Finding a target formation energy among crystals that contain tantalum

This search goes through 10 crystals that contain tantalum, calculating the formation energy of each in turn with r2SCAN in GPAW 26.7.0, until one reaches −0.85 eV/atom within 0.04 eV/atom. Earlier calculations give the mean nearest-neighbour distance of each candidate:

\begin{tabular}{lrr}
\hline
candidate & structure & mean nearest-neighbour distance (Å) \\
\hline
TaIr2 & P6\_422 & 2.677 \\
TaNb5N6 & P-62m & 2.200 \\
Ta3CoPd2Ge3 & Amm2 & 2.484 \\
Ta3As5 & P4/mmm & 2.777 \\
TaNbSe5 & Pm & 2.504 \\
ZrTa2NbN4 & Cmmm & 2.214 \\
Ti2TaWN2 & P4mm & 2.172 \\
Ti3Ta2Ru5 & P2/m & 2.676 \\
ZrTaPb2O6 & P4/mmm & 2.193 \\
CaTaPd4P4 & C2/m & 2.386 \\
\hline
\end{tabular}

Guiding the choice is a trend from earlier results for crystals that contain tantalum: those with a larger mean nearest-neighbour distance mostly have a higher formation energy. Starting with TaNbSe5 gives −0.50 eV/atom. That is too high, so a crystal with a smaller mean nearest-neighbour distance is next: CaTaPd4P4, whose mean nearest-neighbour distance is 2.386 Å. It gives −0.58 eV/atom. Too high. Turning to a smaller mean nearest-neighbour distance, the next candidate is ZrTa2NbN4 (2.214 Å), which gives −1.25 eV/atom. Outcome: no crystal found. The results and the guiding rule point to a mean nearest-neighbour distance between 2.214 Å and 2.386 Å for the wanted crystal, with −0.85 eV/atom as the aim, yet no untried candidate lies in that interval. Runs made: three runs. Closest result: −0.58 eV/atom, for CaTaPd4P4.